The search covers 14 crystals of space group Pm and looks for a minimum direct gap of 4.18 eV ± 0.10 eV. Each candidate gets its own SCAN calculation in VASP 6.6.1. All structures were relaxed with PBE before these calculations.

For every candidate, the mean atomic mass is known in advance:

\begin{tabular}{lr}
\hline
candidate & mean atomic mass (u) \\
\hline
AlIn3AsP3 & 67.4 \\
Ta3NbO10 & 56.8 \\
LaLu2BiO6 & 79.4 \\
Si2GeN4 & 26.4 \\
BeCd2HgS4 & 70.3 \\
KNaTe2H2 & 53.2 \\
LaLu2YO6 & 67.4 \\
BeCd2HgTe4 & 118.1 \\
LaYAl2O6 & 37.8 \\
Al2In4AsP5 & 61.9 \\
LaYSc2O6 & 41.4 \\
AlGa3In4N8 & 50.5 \\
Ta3VO10 & 53.8 \\
Si5GeN8 & 23.2 \\
\hline
\end{tabular}

Earlier results on crystals of space group Pm guide the selection. Where the mean atomic mass is higher, the minimum direct gap is mostly smaller. We start with LaLu2YO6. Its minimum direct gap comes out as 3.99 eV. Since the value is too low, we choose Al2In4AsP5, whose mean atomic mass is lower at 61.9 u. Its result is 1.17 eV. Against the rule of thumb, Al2In4AsP5 lands further from the target. The mean atomic mass is clearly not the only factor. Since the value is too low, we choose Si5GeN8, whose mean atomic mass is lower at 23.2 u. Its result is 4.60 eV. The linear estimate from the last two results is a mean atomic mass of about 27.9 u. The nearest remaining candidate is Si2GeN4, at 26.4 u, which gives 4.13 eV. This is the crystal sought. The search takes four runs in all.